The question here is which pressure gives BaSrTi2O6 (Pmm2) an electronic permittivity of 6.40, to within 0.01. Calculations with PBEsol, run in VASP, are used to answer it. The possible settings for a run are limited to 0, 3, 6 and 9 GPa, so the answer has to be found among these values.

A first calculation at 0 GPa returns 6.29. The starting setting was the most extreme one available, and the value it produced was too low. It follows that the answer must lie among the settings on one side only. The next step therefore takes 6 GPa, with the result 6.48. The last two runs, joined by a straight line, point to roughly 3.5 GPa. The closest setting that can be used is 3 GPa, and it yields 6.40. That is within the tolerance, and no further run is needed.

For reference, every run from the steps above is collected here in the order it was made.

| pressure (GPa) | electronic relative permittivity |
|---|---|
| 0 | 6.29 |
| 6 | 6.48 |
| 3 | 6.40 |